I searched for the biaxial strain in the (001) plane at which the mean nearest-neighbour distance of Si2Ge (Imm2) comes to 2.3766 Å, with a tolerance of 0.0010 Å, running r2SCAN in VASP. I can only run the calculations at -0.8, 0, +0.8 and +1.6 %, so the answer has to come from one of those settings.

First I tried +1.6 %. That gives 2.3848 Å. The current value is too high. I went to +0.8 % because stretching a crystal usually moves its atoms apart, and that run returned 2.3768 Å. This is close enough to 2.3766 Å, so no further runs were needed.